Calculations with PBE in GPAW are used to locate the pressure at which the lattice parameter c of InAgSi2O6 (I-42m) equals 7.283 Å to within 0.003 Å. Runs are available only at 0, 4, 8 and 12 GPa.

The search starts at 12 GPa, where the value is 7.262 Å. Because pressure usually shortens the lattice parameters, a value that is too low calls for a move toward 4 GPa. That run gives 7.302 Å. A linear estimate from the last two runs puts the target near 7.8 GPa. The closest setting available is 8 GPa, and it yields 7.283 Å. The result matches the target of 7.283 Å within the tolerance, so the search stops after three runs.

The complete set of runs, in the order they were made, appears in the table below.

| pressure (GPa) | c (Å) |
|---|---|
| 12 | 7.262 |
| 4 | 7.302 |
| 8 | 7.283 |